The volume per atom of AlAgSe2 (I-42d) should come to 24.164 Å³, within 0.010 Å³. The strain along [110] under uniaxial stress that achieves this is sought with WC in GPAW 26.7.0. The available settings are -1.6, -0.8, 0, +0.8 and +1.6 %, and nothing in between can be run.

A first calculation at -0.8 % returns 24.063 Å³.

The value so far is too low. Since stretching a crystal usually gives it more volume, the next setting is 0 %. It gives 24.110 Å³.

Drawing a straight line through the last two results puts the target at about +0.92 %. The run at +0.8 %, the nearest setting, gives 24.158 Å³.

Close enough to 24.164 Å³. The search stops after three runs.